**Setting the density of GaSb (zinc blende) through control of share of Sb replaced by As**

At which share of Sb replaced by As the density of GaSb (zinc blende) reaches 5.30 g/cm³, within 0.01 g/cm³, is determined below by a series of PET-OMat-S calculations in UPET 0.3.1. The available runs are restricted to the settings 0, 25, 50, 75 and 100 %.

At 75 %, the first run yields 5.12 g/cm³. The value is too low, but one run alone does not indicate the direction of change, so a second run follows at 50 %, giving 5.19 g/cm³. A linear estimate from the last two runs places the target near 11 %. The closest setting available, 0 %, yields 5.30 g/cm³. With this result the target of 5.30 g/cm³ is met within the tolerance, and the search ends.